Search of crystals of space group P3m1 that contain nitrogen for a target elastic constant C44

Candidates: 12 crystals of space group P3m1 that contain nitrogen. The elastic constant C44 of each is calculated in turn with PET-OMat-S in UPET 0.3.1 until one reaches 199.62 GPa within 5.00 GPa. Candidate volumes per atom from earlier calculations are tabulated below.

```
candidate	volume per atom (Å³)
Y4AlGa3N8	14.851
AlBAsN	12.685
TaVCN	10.120
ZrHfCN	12.386
YSc3In4N8	15.715
HfV2WN4	9.889
ZrHfRuN3	11.074
TaNbN	13.729
MgGeN2	12.335
AlGa2AsN2	14.950
Nb4WCN4	11.078
NbVN	12.333
```

The choice of candidate follows a trend seen in earlier results for crystals of space group P3m1 that contain nitrogen. There, a larger volume per atom mostly comes with a lower elastic constant C44. The search starts with YSc3In4N8, which gives 42.51 GPa. Since the value falls short of the target, TaVCN is chosen next for its smaller volume per atom of 10.120 Å³. Result: 144.12 GPa. To raise the value, a crystal with a smaller volume per atom is taken: HfV2WN4, at 9.889 Å³. Its result is 198.98 GPa. This crystal satisfies the requirement, so no further candidates are checked. Total: three runs.